# Which of the crystals of space group I4/m has the wanted longitudinal speed of sound?

Using PBEsol in the unnamed plane-wave code, we calculate the longitudinal speed of sound of 15 crystals of space group I4/m one at a time until one comes to 4.53 km/s, within 0.09 km/s.

The mean atomic mass needs no new calculation. The values for all candidates are these:

```
candidate  mean atomic mass (u)
Ba2CaWO6                   59.5
Sc5GeTe4                   80.8
Pt4W                      192.8
In2Te5                    123.9
Sn4S5                      70.6
NbAg4                     104.9
Ti5Se4                     61.7
Ta4NbC4                    96.1
Zr5Se4                     85.8
Sc4AlN5                    27.7
Y4ScAs5                    77.5
Pd4W                      121.9
Sr4CaO5                    47.1
BaPt4Si4                  114.4
Ni4W                       83.7
```

Earlier results for crystals of space group I4/m show that those with a higher mean atomic mass mostly have a lower longitudinal speed of sound, and we use this to guide the choice. For the first candidate, Sr4CaO5, the calculation gives 6.10 km/s. To bring the result down, we choose Zr5Se4, whose mean atomic mass is higher at 85.8 u. The calculation gives 4.54 km/s. With this result inside the tolerance, the search has found its crystal after two runs.